The target is a work function of 5.68 eV for TaNbPdS6 (single layer), with an accepted deviation of 0.01 eV. The required biaxial strain in its plane is found from a series of PBEsol calculations in GPAW 26.7.0. No setting other than 0, +1, +2 and +3 % can be used in a run.

Starting at 0 %, the first result is 5.58 eV. The first run was made at the extreme setting of the range, and the value obtained there was too low. Only settings on one side remain, so +1 % is run next. It gives 5.60 eV.

The direction of the last step was correct, but its size was too small. A further step to +2 % gives 5.63 eV. A linear estimate places the target at about +3.7 %. Since +3 % is the nearest setting available, the next run is made there, with a result of 5.68 eV. This is within the tolerance around the target of 5.68 eV, and the search is ended after four runs.